A search of crystals of two elements for a prescribed minimum direct gap

This section searches 13 crystals of two elements for a minimum direct gap of 6.41 eV within 0.20 eV, calculating one candidate at a time with r2SCAN in VASP 6.6.1. The crystal structures had previously been relaxed with PBE.

The following table lists the candidates together with the mean atomic mass of each, already known.

```
candidate         mean atomic mass (u)
InS (Pnnm)                       73.44
CdSb (Pbca)                     117.09
ZnCl2 (I-42d)                    45.43
GeTe (rock salt)                100.11
CaF2 (P4/mmm)                    26.02
Si4Ge (Imma)                     36.99
CaF2 (rutile)                    26.02
InN (rock salt)                  64.41
TiO2 (Pnma)                      26.62
AlSb (wurtzite)                  74.37
SiO2 (I-4)                       20.03
Si2Sn (Imm2)                     58.29
CdO (P4_2/mnm)                   64.20
```

The selection relies on a trend found earlier for crystals of two elements: a higher mean atomic mass mostly accompanies a smaller minimum direct gap.

1. The search begins with InS. Its minimum direct gap is 2.08 eV.
2. This is too low, so a crystal with a lower mean atomic mass is taken next: CaF2 (P4/mmm), with a mean atomic mass of 26.02 u. It gives 6.41 eV.

The crystal thus meets the target of 6.41 eV, and no further candidate is examined.